### Picking a crystal with a given band gap from crystals that contain arsenic

Goal: among 10 crystals that contain arsenic, find one whose band gap is 1.087 eV, allowing 0.050 eV either way. We run PBEsol+D3 in GPAW for one candidate at a time.

Here is the formation energy of each candidate, taken from earlier calculations.

| candidate | formation energy (eV/atom) |
|---|---|
| AlGaSbAs (R3m) | -0.23 |
| ZnGeAs2 (I-42d) | -0.14 |
| AlIn2AsP2 (Imm2) | -0.32 |
| Li4Mg4BiAs3 (P-43m) | -0.68 |
| Ga3AsP2 (P3m1) | -0.36 |
| ZnBePb2As4 (I-42m) | 0.00 |
| ZnBeSn2As4 (I-42m) | -0.16 |
| ZnBeSi2As4 (I-42m) | -0.17 |
| MgSiAs2 (P3m1) | -0.12 |
| Al3AsP2 (Cm) | -0.52 |

In earlier results for crystals that contain arsenic, the crystals with a smaller band gap were mostly the ones with a higher formation energy, so we use the formation energy to guide the search.

Starting with MgSiAs2, we get 0.000 eV.

That is too low. The next candidate, Al3AsP2, has a lower formation energy (-0.52 eV/atom) and gives 1.614 eV.

From the last two results, a straight line suggests a formation energy of about -0.39 eV/atom. Among the remaining crystals, Ga3AsP2 with -0.36 eV/atom is closest. It gives 1.218 eV.

A straight line through the last two results puts the target at a formation energy of about -0.31 eV/atom. Of the candidates left, AlIn2AsP2 comes nearest (-0.32 eV/atom), and it gives 1.107 eV.

This is close enough to the target of 1.087 eV, so the search ends with this crystal after four runs.